### Using the biaxial strain in the (10-10) plane to bring the band gap of YScO3 (P6_3/mmc) to a chosen value

The question was at which biaxial strain in the (10-10) plane the band gap of YScO3 (P6_3/mmc) would reach 3.149 eV, within 0.004 eV, and we answered it with PBE calculations in VASP. Only the settings -1.2, 0, +1.2 and +2.4 % are admissible for the calculations.

At 0 %, the starting point, the calculation gave 3.211 eV. Since the result was too high and one run said nothing about the direction, the next run went at -1.2 %. It came out at 3.235 eV. From the last two runs, a linear estimate gave about +3.1 %. We could not run exactly there, so we took +2.4 % and got 3.151 eV. This result was close enough to the target of 3.149 eV, and the search ended after three runs.

All of the runs from above are collected in the table below, first to last.

```
strain (%)  band gap (eV)
0                   3.211
-1.2                3.235
2.4                 3.151
```